**The Young's modulus across crystals that contain silicon: locating a target value**

Objective: one of 11 crystals that contain silicon with a Young's modulus of 92.73 GPa, to within 5.00 GPa. Method: PET-OMat-S in UPET, one candidate per run. Earlier calculations give the volume per atom of each candidate:

| candidate | structure | volume per atom (Å³) |
|---|---|---|
| Si8GeSnC10 | C222 | 11.15 |
| Si8GeSnC2 | Cm | 17.69 |
| Au2SiS3 | Cc | 27.47 |
| TiCo4Ni3Si4 | Pm | 11.32 |
| Y3TiCd5Si6 | P31m | 22.34 |
| CoNiPdPtSi8 | R3m | 14.62 |
| FeRuSi4 | R-3m | 14.12 |
| Ba2SiGe3 | C222_1 | 28.19 |
| Si5Ge6Sn | Pmm2 | 23.07 |
| CoNi2RuSi8 | Cmmm | 13.66 |
| SiPb | zinc blende | 31.25 |

Earlier results for crystals that contain silicon show that a larger volume per atom mostly accompanies a lower Young's modulus. This trend guides the choice of candidates. The search starts with Si8GeSnC2: 129.09 GPa. The next candidate, Y3TiCd5Si6, has a larger volume per atom of 22.34 Å³, chosen because the last result was too high. Its result is 93.35 GPa. This crystal meets the criterion. The search ends after two runs.